## On the biaxial strain in the (001) plane needed for a given volume per atom in LaNiHgSi (Cmmm)

For LaNiHgSi (Cmmm), the aim is a volume per atom of 20.84 Å³, within 0.03 Å³, and the biaxial strain in the (001) plane needed for it is sought through calculations with PBE in the unnamed plane-wave code. Runs could be performed at -1, 0, +1 and +2 % and at no other settings.

Starting at +1 %, the value obtained is 21.05 Å³. The value so far was too high. Since stretching a crystal usually gives it more volume, the next run moved to 0 %, which gave 20.85 Å³. That result is within the tolerance, and no further runs were needed.